The question is at which share of Ge replaced by Si the mean nearest-neighbour distance of Ge (diamond) comes to 2.389 Å, within 0.004 Å. It was answered by calculations with PBE using GPAW. Calculations can be performed only at the following settings: 0, 12.5, 62.5, 75 and 100 %.

The calculation at 12.5 %, the first of the series, gave 2.465 Å. The result exceeds the target. Since one run cannot indicate the direction, a further run was made at 0 %, which yielded 2.498 Å. According to a straight line through the two latest results, the target lies at about 41 %. At 62.5 %, the nearest possible setting, 2.400 Å was obtained. A linear estimate from the last two runs places the target near 70 %. The run was made at 75 %, the closest setting available, and gave 2.390 Å. The value agrees with the target of 2.389 Å within the tolerance, and the search was therefore stopped after four runs.